It is to be found which of 11 crystals of three elements reaches a band gap of 4.7 eV to within 0.1 eV. For this, HSE06@PBE calculations in GPAW are run on one candidate at a time. Relaxation of the crystal structures was carried out earlier with r2SCAN. Known values of the mean atomic mass are available for every candidate, as listed here.

```
candidate,mean atomic mass (u)
Hf3Ge3N8 (C2),62
HfSnO3 (cubic perovskite),69
SnSiO4 (R-3m),35
K2PtBr4 (P4/mmm),85
Ca2TeSe (R3m),72
Ge2Bi2S5 (Cm),80
WPbO4 (I4_1/a),76
ZnCd3Te4 (Cm),114
Mg3ZnSe4 (Cm),57
CaSb2O6 (P-31m),42
Zn3Se2S (I-4m2),64
```

Earlier results for crystals of three elements show that those with a higher mean atomic mass mostly have a smaller band gap. This trend is used to guide the choice of candidates.

A first calculation was made for WPbO4, giving 4.5 eV. The value is too low. The search moves to a lower mean atomic mass. For Ca2TeSe, with 72 u, the result is 3.2 eV. Contrary to the rule of thumb, Ca2TeSe gave a value further from the target, which shows that the mean atomic mass does not decide the matter alone. The search was then continued. Since the result was too low, CaSb2O6 was chosen next for its lower mean atomic mass of 42 u. A value of 4.8 eV was obtained. This is the crystal that was looked for, and no further candidates are examined. In total, three runs were required.